The aim is to find the biaxial strain in the (001) plane at which the strain normal to the plane of Mn6GaInC2 (P4/mmm) reaches -1.288 %, within 0.200 %. Calculations with PBE in GPAW 26.7.0 are used to answer this. Calculations are available only at the settings -3, -1.5, +1.5 and +3 %.

The initial run is made at -1.5 % and gives 0.849 %. The value so far is too high. Since a crystal that is stretched in a plane usually gets thinner across it, the next run used +3 %, which gave -2.962 %. From the last two runs, a linear estimate puts the target at roughly +1.0 %. At +1.5 %, the nearest setting available, the result is -1.163 %. Since this value is within the tolerance of the target value, no further runs are needed.

For reference, the runs described above are given below in the order in which they were made.

\begin{tabular}{lr}
\hline
strain (\%) & normal strain (\%) \\
\hline
-1.5 & 0.849 \\
3 & -2.962 \\
1.5 & -1.163 \\
\hline
\end{tabular}